### Which of the crystals of space group Fmm2 has the wanted density of states near the Fermi level?

Our goal is a density of states near the Fermi level of 0.782 states/eV per atom, within 0.010 states/eV per atom, among 10 crystals of space group Fmm2. We compute the density of states near the Fermi level of one candidate after another with PBEsol in SIESTA 5.4.2. r2SCAN supplies the relaxed structures on which these calculations rest.

Our starting point is the mean atomic mass of each candidate, listed below.

| candidate | mean atomic mass (u) |
|---|---|
| TiTa3Si2 | 108 |
| Zr3MoSi2 | 71 |
| Ta3MoSi2 | 116 |
| ZrTa3Si2 | 115 |
| TaW3Mo | 166 |
| Ta3NbSi2 | 115 |
| V3MoSi2 | 51 |
| HfTa3Si2 | 130 |
| W2MoSi4Ge2 | 80 |
| Ti3MoSi2 | 49 |

For crystals of space group Fmm2, earlier results link a higher mean atomic mass to a lower density of states near the Fermi level in most cases. We let this steer the search.

1. First we calculate HfTa3Si2, which gives a density of states near the Fermi level of 0.569 states/eV per atom.
2. The result falls short, so we pick TiTa3Si2, whose mean atomic mass is lower at 108 u. We obtain 0.615 states/eV per atom.
3. Since the value lies below the target, we move to a lower mean atomic mass and take W2MoSi4Ge2, at 80 u. It yields 0.105 states/eV per atom.
4. Against the rule of thumb, W2MoSi4Ge2 leaves us further from the target, which shows the limits of the mean atomic mass as a guide. Since the value lies below the target, we move to a lower mean atomic mass and take Ti3MoSi2, at 49 u. It yields 0.778 states/eV per atom.

This is the crystal we are looking for, so the search stops here.